The task: among 11 crystals that contain oxygen, find one with a band gap of 3.96 eV, within 0.20 eV. Each candidate takes a rev-vdW-DF2 calculation in CP2K, run one after another. Each candidate's mean atomic mass is already available:

| candidate | structure | mean atomic mass (u) |
|---|---|---|
| WMoO5 | I4mm | 51.4 |
| WMoO4 | Cm | 57.3 |
| ZrHfO4 | I4_1/a | 55.6 |
| LiGaO2 | R-3m | 27.2 |
| ReO3 | ReO3 type | 58.6 |
| Li2CO3 | C2/c | 12.3 |
| V2O5 | Pmmn | 26.0 |
| Ru2BiAsO6 | R3 | 58.2 |
| NaScO2 | R-3m | 25.0 |
| ZrSiO4 | I4_1/a | 30.6 |
| Na2PtO2 | Immm | 54.6 |

For crystals that contain oxygen, earlier results suggest that the band gap is mostly smaller when the mean atomic mass is higher. We let this guide the search. Candidate one is WMoO4, and its band gap is 0.75 eV. That is too low, so the next crystal should have a lower mean atomic mass: ZrSiO4, with 30.6 u. It gives 4.14 eV. This crystal meets the target within the tolerance, and the search ends after two runs.